We search 11 films with (001) faces for an electron affinity of 4.7 eV. The tolerance is 0.1 eV. Candidates are calculated one after the other with PBE in VASP 6.6.1. Earlier calculations provide the following values of band gap.

```
candidate         crystal structure                     film  band gap (eV)
LaInO3(001)                    Pnma                   11.5 Å           2.06
BaWO4(001)                   I4_1/a                    6.5 Å           4.57
K3Ag2F5(001)                      –  14 Å, Ag at the surface           1.69
TiCu4S4(001)                  I-42m                   10.7 Å           0.91
Al2O3(001)                     C2/m                   22.0 Å           2.80
BaSiN2(001)                    Cmce                   11.5 Å           1.89
Mg3Si3Se2O7(001)                  –   7 Å, Se at the surface           1.03
KF(001)                   rock salt                   16.3 Å           5.16
MgTiN2(001)                    Pnma                    7.1 Å           1.59
TiWO4(001)                   P2_1/c                    9.9 Å           0.20
GeSnO4(001)                  I4_1/a                   10.9 Å           1.06
```

The choice follows a trend from earlier results for films with (001) faces: where the band gap is larger, the electron affinity is mostly smaller.

A first calculation, for K3Ag2F5(001), gives 4.5 eV.

Below the target, the search moves to a smaller band gap and takes MgTiN2(001) (1.59 eV). This gives 2.8 eV.

MgTiN2(001) breaks the rule of thumb. Its result lies further from the target. Other factors besides band gap matter. The search continues. Since the value is too low, we try TiCu4S4(001). Its band gap of 0.91 eV is smaller. The result is 4.7 eV.

The result is close enough to 4.7 eV, so this is the crystal looked for.